The question for this entry: which of 14 crystals of space group P6/mmm has a density of 9.20 g/cm³, within 0.30 g/cm³? We calculate the density with PBE in VASP, one candidate at a time. The candidates and their known mean atomic mass are listed in the table below.

```
candidate    mean atomic mass (u)
TaBr2                      113.59
HfW                        181.17
K5AgS3                      44.39
MnIn3                       99.85
Na3Be2GaSb3                 58.00
Mo5Te                      101.23
Mg2BiN3                     49.94
Li3C8                       10.63
Ta2AuP3                    108.63
Dy3O2                      103.90
TlCl5                       63.60
Al2B2As                     30.10
PbB2                        76.27
Be3Cd2S                     47.32
```

Earlier results tell us that for crystals of space group P6/mmm, the density is mostly higher when the mean atomic mass is higher. That guides the choice here.

1. We begin with Al2B2As and obtain 3.31 g/cm³.
2. Too low. The next candidate is Mo5Te, with a higher mean atomic mass of 101.23 u, and it gives 9.24 g/cm³.

That is close enough to 9.20 g/cm³, and this crystal is the one we were after.